Goal: pick, from 15 crystals of space group Pm, a crystal with a formation energy of −0.630 eV/atom within 0.060 eV/atom. The formation energy comes from rev-vdW-DF2 runs in VASP 6.6.1, one candidate at a time.

Earlier calculations give the mean nearest-neighbour distance of each candidate, as listed below.

```
candidate	mean nearest-neighbour distance (Å)
HfSnTe2Se2	2.752
Ge8Te3Se4S	2.616
Ge4TeSe2S	2.559
Ge4Se3S	2.541
TaWSe2S2	2.486
Pt2Mo2Te3Se4S	2.551
Ti4Te7Se	2.730
Mg2ZnSn3O6	2.046
BiSb3Se2S4	2.739
WMo3Te7Se	2.724
HfTi3Si4	2.507
Mo4Te3Se4S	2.557
WSeS	2.459
Mo3TeO12	1.803
ZrPbSeS2	2.634
```

Earlier results show a trend within crystals of space group Pm. A larger mean nearest-neighbour distance mostly comes with a higher formation energy, which points to the next candidate. The first calculation, for ZrPbSeS2, returns a formation energy of −1.108 eV/atom. The result falls short of the target. We move to a larger mean nearest-neighbour distance and take HfSnTe2Se2 (2.752 Å), which yields −0.614 eV/atom. This crystal satisfies the target of −0.630 eV/atom within the tolerance, and the search closes after two runs.